## Adjusting biaxial strain in the (001) plane to reach a target minimum optical phonon frequency for Li2GaRh (F-43m)

This section describes a search for the biaxial strain in the (001) plane at which the calculated minimum optical phonon frequency of Li2GaRh (F-43m) equals 200.01 cm⁻¹ within 0.60 cm⁻¹. All runs used N12 as implemented in VASP. Runs are available at -2.4, -1.2, 0, +1.2 and +2.4 % and at no other settings.

Starting at +2.4 %, we obtain 187.77 cm⁻¹.

An undershoot at the very first run, which used the outermost setting, leaves a single direction open. Moving one step in that direction, to 0 %, gives 196.61 cm⁻¹.

A straight line through the last two runs reaches the target at about −0.9 %. The nearest available setting is −1.2 %, which gives 198.65 cm⁻¹.

From the last two runs, a linear estimate puts the target at approximately −2.0 %. At −2.4 %, the closest available setting, the value is 200.11 cm⁻¹.

With the target of 200.01 cm⁻¹ now matched within the tolerance, the search ends after four runs.